Task: find the pressure at which the mean nearest-neighbour distance of CsGaO2 (Fd-3m) reaches 2.234 Å, within 0.008 Å. Each run calculates the mean nearest-neighbour distance with PBEsol in CP2K. The available settings are 0, 5, 10 and 15 GPa. Runs at other settings are not possible.

Starting at 0 GPa, the result is 2.250 Å.

With the value too high, the search moves toward 5 GPa because pressure usually brings the atoms closer together. That run gives 2.212 Å. The target 2.234 Å lies between the results for the neighbouring settings 0 GPa and 5 GPa, but neither is within the tolerance. The closest is 0 GPa, with 2.250 Å. A straight line between the two results reaches the target at about 2.1 GPa.